The lattice parameter c of TaVN2 (Pmm2) depends on the share of N replaced by C. We look for the setting that gives 4.9284 Å, within 0.0080 Å. Each run uses PBE in VASP 6.6.1. We can run the calculation only at 0, 25, 50, 75 and 100 %.

The search starts at 75 %, with a result of 5.0457 Å. This is above the target. We do not yet know the direction, so a second run at 100 % follows. It yields 5.0941 Å. A straight line through the last two runs reaches the target at about 14 %. The nearest available setting is 25 %. It gives 4.9680 Å. Fit a straight line to the last two points. It predicts the target at about 1 %. At 0 %, the nearest setting, we obtain 4.9275 Å. This is close enough. We end the search here.

Each run from the steps above has one row in the table. The rows follow the order of the runs.

| share replaced (%) | c (Å) |
|---|---|
| 75 | 5.0457 |
| 100 | 5.0941 |
| 25 | 4.9680 |
| 0 | 4.9275 |